The task is to find which of 10 crystals that contain phosphorus has a minimum direct gap of 1.2 eV, to within 0.1 eV. The minimum direct gap is calculated for one candidate at a time with r2SCAN in VASP. The crystal structures were relaxed beforehand with PBEsol.

Each candidate's mean atomic mass is known in advance, as shown here.

| candidate | structure | mean atomic mass (u) |
|---|---|---|
| HgP2 | P6_3/mmc | 88 |
| Cd3P2 | P4_2/nmc | 80 |
| AlIn5P6 | P-4m2 | 66 |
| AlGa2InAs2P2 | Pm | 62 |
| AlB2PN2 | I-4m2 | 18 |
| Al5GaP6 | Cm | 33 |
| Ga4AsP3 | Cm | 56 |
| AlGa4P5 | I-4m2 | 46 |
| GaIn4P5 | Imm2 | 68 |
| Al2GaAsP2 | Imm2 | 43 |

The selection draws on earlier results for crystals that contain phosphorus, in which a higher mean atomic mass has mostly been accompanied by a smaller minimum direct gap.

Starting with HgP2, the minimum direct gap comes out at 0.3 eV. This is below the target, so a crystal with a lower mean atomic mass was chosen next: Ga4AsP3, whose mean atomic mass is 56 u. It gives 1.8 eV. The last two results, joined by a straight line, point to a mean atomic mass of about 69 u. GaIn4P5, with 68 u, is the closest remaining candidate and gives 1.2 eV. The result lies within tolerance of the target of 1.2 eV, so the search closes with this crystal.